The question addressed is which pressure brings the minimum direct gap of TiAl2PbO6 (I-42m) to 1.27 eV, within 0.01 eV. Answers are obtained from AM05 calculations carried out in SIESTA. The calculations were performed on structures that had been relaxed with PBE beforehand. Within this study, a crystal can be evaluated at 0, 5, 10, 15 and 20 GPa only.

At 0 GPa, the initial calculation yields 1.52 eV.

The first run used the extreme setting, and the value it gave is too high. Only settings on one side of the range remain, so 10 GPa is tried next. It gives 1.36 eV.

A straight line through the last two results reaches the target at about 15.6 GPa. The nearest available setting, 15 GPa, gives 1.31 eV.

A linear estimate from the last two runs places the target near 19.0 GPa. The closest setting available is 20 GPa, which yields 1.27 eV.

This value satisfies the tolerance, and the search therefore ends.